### Finding a crystal with a given maximum zone-centre phonon frequency without LO shift among crystals of four elements

Using PET-OMat-S in UPET 0.3.1, I calculate the maximum zone-centre phonon frequency without LO shift of 13 crystals of four elements one at a time until one reaches 1020 cm⁻¹ within 30 cm⁻¹.

The mean nearest-neighbour distance of each candidate is known from earlier calculations and is listed below.

| candidate | structure | mean nearest-neighbour distance (Å) |
|---|---|---|
| NiPtRu2Si4 | Pm | 2.39 |
| La2TiZnO6 | P4/mmm | 2.10 |
| Sc4Ga2PtIr | R-3m | 2.85 |
| HfVCN | R3m | 2.16 |
| Ta3Co2NiSi3 | P3m1 | 2.40 |
| Co3PtSi3Ge | Pm | 2.32 |
| Al5RhWMo | P4/mmm | 2.71 |
| NaVSO2 | P4/mmm | 2.15 |
| Ba2NbFeO6 | P4/mmm | 2.18 |
| AlInB2N4 | P3m1 | 1.70 |
| Ni3MoSi2Ge2 | Pm | 2.38 |
| TaSi2BiO8 | I-4m2 | 1.75 |
| CoRu3Si3Ge | Pm | 2.40 |

Earlier results for crystals of four elements show that those with a larger mean nearest-neighbour distance mostly have a smaller value of maximum zone-centre phonon frequency without LO shift. I use this to choose the next candidate. First I calculate CoRu3Si3Ge and get 428 cm⁻¹. Since this falls short, the next candidate should have a smaller mean nearest-neighbour distance. I choose TaSi2BiO8, at 1.75 Å, and get 1021 cm⁻¹. This crystal meets the target, and I end the search.